To find the biaxial strain in the (0001) plane that brings the mean nearest-neighbour distance of RbVCl3 (P6_3/mmc) to 2.7269 Å (tolerance 0.0010 Å), we ran a series of PBE calculations in VASP 6.6.1. Only the settings 0, +0.75, +1.5 and +2.25 % are accessible in the present set of runs.

Starting from +1.5 %, we obtain 2.7208 Å. At this stage the result was too low. It is known that stretching a crystal usually moves its atoms apart, so +2.25 % was chosen next, giving 2.7274 Å. Since this result is within the tolerance, no further runs were needed. In total, the search took two runs. A value of exactly 2.7269 Å corresponds, by interpolation, to roughly +2.193 %.